## Searching crystals of space group R3m for a target maximum zone-centre phonon frequency without LO shift

Which of 16 crystals of space group R3m has a maximum zone-centre phonon frequency without LO shift of 401 cm⁻¹, within 20 cm⁻¹? We calculate the maximum zone-centre phonon frequency without LO shift for one candidate at a time, with PBE in VASP 6.6.1. The mean atomic mass of every candidate is already known. The table lists it.

```
candidate    mean atomic mass (u)
Mg2PCl                      28.76
Tl3SbTe3                   159.67
BaCO3                       39.47
Al2In3As2P3                 64.12
InAuTeSe                   129.59
BaTiO3                      46.64
Y2Pt2SbP                   120.12
Cd3Hg2Te5                  137.64
MgPbTeSe                   109.52
CaTiO3                      27.19
Al3Ga2AsP4                  41.92
Zn2TeSe                     84.33
Si6SnPb                     61.80
Cu3Ag2BrCl4                 62.81
Ga3InSb4                   101.38
ZnPb3Se3S                  119.49
```

Earlier results for crystals of space group R3m show a pattern. Those with a higher mean atomic mass mostly have a lower maximum zone-centre phonon frequency without LO shift. This guides the choice of the next candidate. CaTiO3 comes first. It gives 615 cm⁻¹. Too high. Si6SnPb has a higher mean atomic mass, namely 61.80 u, so it comes next. It gives 427 cm⁻¹. A linear estimate points to a mean atomic mass near 66.59 u. The nearest remaining candidate is Al2In3As2P3, with 64.12 u. Its result is 419 cm⁻¹. That is close enough to 401 cm⁻¹. The search among the crystals ends here.